Using PBEsol in the unnamed plane-wave code, we calculate the mean nearest-neighbour distance of 16 crystals of space group Fm-3m one by one until we find a mean nearest-neighbour distance of 2.0002 Å within 0.0400 Å. The following table gives the known mean atomic mass of each candidate.

| candidate | mean atomic mass (u) |
|---|---|
| AlFe6BiN2 | 59.90 |
| MgCd2TeO6 | 47.27 |
| Ti6Ni16Ge7 | 59.82 |
| BaCaZr2O6 | 45.59 |
| AlRh7 | 93.42 |
| Ba2TaAlO6 | 57.86 |
| ZrCoF6 | 33.02 |
| Cs2OsBr6 | 103.94 |
| InAg7 | 108.74 |
| Cs2InAuBr6 | 105.70 |
| Ag3Au | 130.15 |
| Sr2VReS6 | 60.48 |
| Ca2ScTaO6 | 40.21 |
| AlIr7 | 171.57 |
| Zn2Ni6C | 54.99 |
| Cs2LiLaCl6 | 62.44 |

In earlier work on crystals of space group Fm-3m, crystals with a higher mean atomic mass mostly had a larger mean nearest-neighbour distance. We rely on this trend, within crystals of space group Fm-3m, to pick the next candidate. For Ag3Au, the first crystal we calculate, the mean nearest-neighbour distance is 2.7969 Å. The value exceeds the target. Next is BaCaZr2O6, with a lower mean atomic mass, namely 45.59 u. The calculation gives 2.2421 Å. The value exceeds the target, so ZrCoF6, with a lower mean atomic mass of 33.02 u, comes next and gives 2.0048 Å. So this is the crystal we were looking for.